Using LDA in SIESTA, we look for the biaxial strain in the (100) plane that brings the density of SnGeSiC (Cm) to 5.183 g/cm³, within 0.009 g/cm³. Keep in mind, though, that runs are possible at -0.75, 0, +0.75 and +1.5 % and nowhere in between.

The first run is at 0 %, and it comes out at 5.235 g/cm³. What we have so far is too high. Physics helps here: stretching a crystal usually lowers its density. Following that, the next setting is +0.75 %, and it gives 5.178 g/cm³. That is within the tolerance of the target, so the search stops here. Exactly 5.183 g/cm³ would come at about +0.684 %, interpolating between the runs.